Calculations with PET-MAD-S 1.6 in UPET 0.3.1 are used to determine the share of Cd replaced by Hg at which the lattice parameter a of MgZnCd2S4 (P3m1) equals 4.0332 Å, within 0.0007 Å. Runs can be performed at 0, 33.3, 50, 83.3 and 100 %, and at no other setting.

The search starts at 83.3 %, with a result of 4.0397 Å. Too high so far. The direction cannot be inferred from a single run, so the next run is at 100 %, with a result of 4.0431 Å. A straight line through the last two runs reaches the target at about 51 %. The nearest available setting is 50 %, which gives 4.0336 Å. This meets the target: at 50 %, the value is 4.0336 Å, found after three runs.